Crystals that contain selenium: a search on effective hole mass

This page tracks a search among 12 crystals that contain selenium. The goal is an effective hole mass of 0.12 mₑ, give or take 0.02 mₑ. Candidates are calculated one by one with PBEsol+D3(BJ) in GPAW 26.7.0. We did not relax the structures again here. They had already been relaxed with PBE+D3(BJ). The minimum direct gap of every candidate is already known from earlier calculations. Here they are.

```
candidate         minimum direct gap (eV)
In3SbSe4S2 (Cm)                     0.595
Al3Se2S (Cm)                        1.313
In2SeS (P6_3mc)                     0.470
Ga4Se3S (Pm)                        0.854
Ga3Se2S (Cm)                        0.948
Sn3SeS5 (Cm)                        0.987
Sn2SeS3 (P3m1)                      1.006
Al4Se3S (Pm)                        1.129
GaInSeS (R3m)                       0.679
In3Se2S (Cm)                        0.341
Bi2SeS2 (Pm)                        0.448
Ga4TeSe2S (P3m1)                    0.507
```

Among crystals that contain selenium, a larger minimum direct gap mostly goes with a larger effective hole mass. This comes from earlier results. It helps us pick the next candidate.

We start with GaInSeS. The result is 0.23 mₑ. This is too high. So we pick a crystal with a smaller minimum direct gap: Ga4TeSe2S, at 0.507 eV. It gives 0.27 mₑ. The result for Ga4TeSe2S moved away from the target, against the rule of thumb. So the minimum direct gap is not all that matters. Since the value is too high, we look for a smaller minimum direct gap. Bi2SeS2 has 0.448 eV. It gives 0.27 mₑ. Since the value is too high, we look for a smaller minimum direct gap. In3Se2S has 0.341 eV. It gives 0.12 mₑ. This crystal meets the target of 0.12 mₑ within the tolerance. We stop here, after four runs.